Our target is an elastic constant C11 of 704 GPa for VB2 (P6/mmm), with a tolerance of 3 GPa. The quantity to vary is the pressure. Calculations are done with PET-OMAD-S in UPET 0.3.1. The allowed settings are 0, 5, 10 and 15 GPa, and no others.

Start with a run at 0 GPa. This gives 649 GPa. A first result below the target at the outermost setting leaves only one direction open. The search therefore turns to 10 GPa and finds 672 GPa. The direction is correct. The step was too small, so we try 15 GPa. This gives 706 GPa. The tolerance is met. The search took three runs. For exactly 704 GPa, interpolation between the runs suggests about 14.71 GPa.

The next table summarizes the runs described so far. They are listed in the order in which they were carried out.

\begin{tabular}{lr}
\hline
pressure (GPa) & C11 (GPa) \\
\hline
0 & 649 \\
10 & 672 \\
15 & 706 \\
\hline
\end{tabular}